We calculate the mean nearest-neighbour distance of CdHgSeS (R3m) with Stillinger-Weber in LAMMPS at several values of the share of S replaced by Te until it equals 2.5561 Å within 0.0060 Å. The available settings are 0, 25, 50, 75 and 100 %, and no others.

The first run, at 50 %, gives 2.6050 Å. This is too high. To find the direction, a second run at 25 % gives 2.5825 Å. Right direction, not far enough, so 0 % is next: 2.5590 Å. The target of 2.5561 Å is met within the tolerance, and the search stops here.